## B2PN (R3m): adjusting biaxial strain in the (0001) plane to reach a wanted minimum direct gap

We want to find the biaxial strain in the (0001) plane at which B2PN (R3m) has a minimum direct gap of 2.170 eV, within 0.010 eV. The runs are done with HSE06@PBE, using GPAW. The crystal structures were relaxed beforehand with PBE. The calculations are limited to a fixed set of settings, namely 0, +1, +2 and +3 %, and no values in between are available.

We begin at 0 % and obtain 2.285 eV. With the first run at one end of the range and its value too high, there is only one direction left to search. +2 % comes next and yields 2.171 eV. This result is within the tolerance, so the search is finished.